Which of 12 crystals that contain boron reaches a maximum zone-centre phonon frequency without LO shift of 739.6 cm⁻¹, within 20.0 cm⁻¹? To answer this, I computed the maximum zone-centre phonon frequency without LO shift of one candidate at a time with r2SCAN in VASP. The following table gives the previously calculated mean nearest-neighbour distance for each candidate.

```
candidate	mean nearest-neighbour distance (Å)
GaBSbP (R3m)	2.14
AlBN2 (P3m1)	1.64
GaBP2 (P-4m2)	2.11
GaB2As3 (Imm2)	2.14
TlCu2BSe4 (I-4)	2.25
YScBN3 (P3m1)	2.15
InBN2 (P3m1)	1.71
CoB (NiAs type)	1.96
LaB2 (I4/mmm)	1.93
GaBN2 (P3m1)	1.65
B2SbAs (R3m)	2.12
Sc3PbB (Pm-3m)	2.53
```

Within crystals that contain boron, earlier calculations show that the maximum zone-centre phonon frequency without LO shift mostly moves against the mean nearest-neighbour distance, such that a larger mean nearest-neighbour distance means a lower maximum zone-centre phonon frequency without LO shift. The search followed this trend.

I started the search with InBN2, whose maximum zone-centre phonon frequency without LO shift came out as 1147.9 cm⁻¹.

The result lies above the target, which calls for a larger mean nearest-neighbour distance. I took YScBN3, at 2.15 Å, and its calculation gave 727.3 cm⁻¹.

This crystal is therefore the one I was looking for.